This section follows a search for the biaxial strain in the (001) plane that brings the volume per atom of Ti2Pb2P3F3 (Pmmm) to 17.43 Å³, with a tolerance of 0.07 Å³, based on SevenNet-0 runs in SevenNet. Runs are available at -4.5, -3, -1.5 and 0 % and at no other settings, which means the setting in question can only be one of these.

Starting at 0 %, the calculation gives 17.60 Å³. It is known that stretching a crystal usually gives it more volume. With the current value too high, this pointed the search toward -3 %, and the run there gave 16.94 Å³. Since the results at -3 % and 0 % bracket the target, -1.5 %, which lies between them, is tried next. It gives 17.27 Å³. Although 17.43 Å³ falls between the results of the adjacent settings -1.5 % and 0 %, neither lies within the tolerance, so the search ends without a match. The best available setting is -1.5 %, giving 17.27 Å³, and interpolating linearly between the two results gives about -0.8 %.

The table below lists every run described above, in the order in which it was carried out.

```
strain (%)	volume per atom (Å³)
0	17.60
-3	16.94
-1.5	17.27
```